**The refractive index at 193 nm of BaO (NiAs type) as a function of biaxial strain in the (11-20) plane**

At what biaxial strain in the (11-20) plane does BaO (NiAs type) attain a refractive index at 193 nm of 2.43, to within 0.01? Calculations with r2SCAN (shifted to the evGW0@r2SCAN gap) in VASP 6.6.1 are used to answer this. Calculations are available only at the following settings: -2.4, -1.6, -0.8 and 0 %.

At 0 %, the initial calculation yields 2.36.

The first run lay at the limit of the available settings, and its value is too low. Of the settings left, −1.6 % is taken next. The result is 2.44.

The target of 2.43 is thereby met within the tolerance, and the search stops here.

Interpolating between the calculated points, the setting for exactly 2.43 is estimated at about −1.400 %.